At which biaxial strain in the (0001) plane does the mean nearest-neighbour distance of SiSn (R3m) reach 2.601 Å, within 0.002 Å? We answer this with calculations using GFN1-xTB in tblite. Only a fixed set of settings is available. These are -3, -2, -1 and 0 %.

We start at 0 %. The result is 2.612 Å. Our value is too high. It is known that stretching a crystal usually moves its atoms apart. This points to -2 % as the next setting. With -2 %, the value is 2.588 Å. A straight line through the last two runs reaches the target at about -0.9 %. The nearest available setting is -1 %. It gives 2.600 Å. The tolerance is met. The search took three runs in total.